## Screening crystals that contain lithium for a wanted formation energy

Task: find which of 11 crystals that contain lithium has a formation energy of -1.18 eV/atom within 0.09 eV/atom, calculating the formation energy with PBE in VASP for one candidate at a time.

Earlier calculations give the mean nearest-neighbour distance of each candidate:

| candidate | structure | mean nearest-neighbour distance (Å) |
|---|---|---|
| LiSnTeSe | R3m | 2.864 |
| Li5As | R32 | 2.748 |
| LiAgBi2I8 | C2/m | 3.064 |
| Na2LiSbO4 | P-6m2 | 2.086 |
| LiMnF3 | R-3 | 2.029 |
| Li2CuBr2Cl | P3m1 | 2.547 |
| Li6Hf2O7 | C2/c | 2.007 |
| Li2TaPO6 | R-3 | 1.802 |
| LiBiO2 | P6_3/mmc | 1.949 |
| Li4ICl3 | Pm-3m | 2.715 |
| Li3Mn | P4/mmm | 2.776 |

Guide: for crystals that contain lithium, earlier results show a higher formation energy mostly where the mean nearest-neighbour distance is larger.

First: LiAgBi2I8, giving -0.67 eV/atom.

Too high. Next is Li3Mn, whose mean nearest-neighbour distance is smaller (2.776 Å). Result: 0.26 eV/atom.

Against the rule of thumb, Li3Mn lands further from the target. Mean nearest-neighbour distance alone does not decide, and the search goes on. To come down, the search turns to a smaller mean nearest-neighbour distance: Na2LiSbO4 (mean nearest-neighbour distance 2.086 Å) yields -1.32 eV/atom.

Below the target, so a larger mean nearest-neighbour distance is needed: Li2CuBr2Cl, at 2.547 Å, gives -1.16 eV/atom.

Li2CuBr2Cl gives -1.16 eV/atom and meets the target. Total: four runs.